We look among 11 films with (11-20) faces for one whose electron affinity is 2.92 eV, to within 0.07 eV. Each candidate is calculated separately with PBEsol+D3 in GPAW. All structures were first relaxed with PBE. The calculations here then started from them.

From earlier calculations, the band gap of each candidate is already known:

| candidate | crystal structure | film | band gap (eV) |
|---|---|---|---|
| CdHgSeS(11-20) | R3m | 8.6 Å | 1.004 |
| Ga2AsN(11-20) | R3m | 5.4 Å | 0.313 |
| In2AsP(11-20) | R3m | 10.7 Å | 0.752 |
| GaAlAs2(11-20) | – | 10 Å, As at the surface | 0.783 |
| MgSiN2(11-20) | P3m1 | 9.3 Å | 1.712 |
| AlIn2AsP2(11-20) | P3m1 | 6.2 Å | 0.629 |
| GaInSbAs(11-20) | R3m | 8.8 Å | 0.768 |
| Al2PN(11-20) | P3m1 | 3.5 Å | 2.647 |
| AlGaInAs3(11-20) | P3m1 | 6.2 Å | 0.409 |
| Al5Ga5Sb4As6(11-20) | – | 10 Å, Sb at the surface | 0.344 |
| LiAlO2(11-20) | R-3m | 12.7 Å | 3.614 |

Among films with (11-20) faces, a larger band gap has mostly gone with a smaller electron affinity in earlier results, so the search uses that.

In2AsP(11-20) first. Its electron affinity is 4.28 eV. Above target. Next is MgSiN2(11-20), with a larger band gap of 1.712 eV. Result: 3.06 eV. Since that is too high, we pick a crystal with a larger band gap, namely Al2PN(11-20) at 2.647 eV. It gives 2.97 eV. This is the crystal that was sought, with a value matching 2.92 eV.